**Search among crystals of three elements for a target minimum direct gap**

Which of 8 crystals of three elements has a minimum direct gap of 3.930 eV within 0.100 eV? Candidates are calculated one after the other with revPBE in GPAW. Structures were taken from a prior relaxation with PBEsol. Candidates and their known mean atomic masses:

| candidate | structure | mean atomic mass (u) |
|---|---|---|
| Zn2CdS3 | I-4m2 | 56.56 |
| CsSbF6 | R-3 | 46.08 |
| ZrHfO4 | P2_1 | 55.62 |
| Cd8Te3Se5 | P3m1 | 104.81 |
| SiGeO4 | P321 | 27.45 |
| ZrZnO3 | R3c | 40.92 |
| MgZn2Te3 | P3m1 | 89.64 |
| Al3As2P | Cc | 43.63 |

Earlier results show that minimum direct gaps of crystals of three elements mostly fall as their mean atomic masses rise. The choice of candidates follows this.

1. The search starts with Zn2CdS3, which gives 1.802 eV.
2. Since the value is below the target, SiGeO4 is chosen next for its lower mean atomic mass of 27.45 u. It yields 4.047 eV.
3. The result exceeds the target. The next candidate has a higher mean atomic mass: ZrZnO3 (40.92 u), which gives 3.884 eV.

The result matches the target, which identifies this crystal as the one sought and ends the search.